The task is to find the biaxial strain in the (0001) plane at which the density of Co4Si3Ge (R3) reaches 7.21 g/cm³, within 0.01 g/cm³. We answer this with PBEsol calculations in VASP 6.6.1. The available settings are 0, +1, +2 and +3 %. Calculations at any other setting cannot be requested.

At 0 %, the first calculation gives 7.48 g/cm³. The current value is too high. Since stretching a crystal usually lowers its density, the next setting has to lie on the side that corrects this, which is +2 %. It gives 7.30 g/cm³. A straight line through the last two runs reaches the target at about +3.0 %. The nearest setting available is +3 %, which gives 7.20 g/cm³. This meets the target within the tolerance, and the search is complete after three runs.